## A target maximum atomic spin moment among crystals of space group Cmcm

Among 14 crystals of space group Cmcm, which one has a maximum atomic spin moment of 2.608 μB? The tolerance is 0.090 μB. Candidates are calculated one after another with PBEsol in GPAW 26.7.0. The table below gives the density of states near the Fermi level of each candidate, taken from earlier calculations.

| candidate | DOS within 0.2 eV of the Fermi level (states/eV per atom) |
|---|---|
| Co3SiGe | 0.583 |
| CeAl2Ni | 2.287 |
| AlCoRu | 0.932 |
| Fe3GeN | 0.821 |
| LaCrGe2 | 0.632 |
| SrFeTeO | 0.638 |
| Fe2Ni | 0.913 |
| ScCrGe2 | 0.784 |
| YCrGe2 | 0.655 |
| Fe2CoPt | 0.804 |
| MnCu2Sn | 0.498 |
| CrHSe2 | 0.136 |
| CoRh | 1.461 |
| MnHSe2 | 0.524 |

For crystals of space group Cmcm, earlier results link the density of states near the Fermi level and the maximum atomic spin moment. Where the density of states near the Fermi level is higher, the maximum atomic spin moment is mostly smaller. This guides the selection.

The first candidate is CoRh. Its maximum atomic spin moment comes out as 1.775 μB. The value is below the target. The next candidate needs a lower density of states near the Fermi level. AlCoRu has 0.932 states/eV per atom and gives 1.529 μB. AlCoRu does not follow the rule of thumb. Its result lies further from the target, so other factors besides density of states near the Fermi level matter. Since the result lies below the target, the next candidate should have a lower density of states near the Fermi level. The choice is CrHSe2 (0.136 states/eV per atom), giving 2.764 μB. This is too high. A crystal with a higher density of states near the Fermi level is next: MnCu2Sn, with 0.498 states/eV per atom. It gives 3.120 μB. Contrary to expectation, MnCu2Sn moved the result away from the target. The density of states near the Fermi level is only a rough guide. Because the last result is too high, Fe2CoPt is chosen next for its higher density of states near the Fermi level, 0.804 states/eV per atom. It yields 2.684 μB. This is the crystal that was looked for. No further candidates need to be checked.